This example asks at which strain along [110] under uniaxial stress the minimum direct gap of SiO2 (P4_32_12) equals 8.067 eV, to within 0.004 eV. We answer it by calculations in GPAW with PBE0@PBE. Before these calculations, the structures had been relaxed with another method, PBE. Calculations are available only at the following settings: -2, -1, 0, +1 and +2 %.

We start at 0 % and obtain 8.028 eV. The result is too low, but one run says nothing about the direction. A second run at +1 % gives 8.004 eV.

If we draw a straight line through the last two results, it meets the target near −1.6 %. We run at −2 %, the closest setting available, and obtain 8.065 eV. The search therefore ends after three runs, since the result is within the tolerance.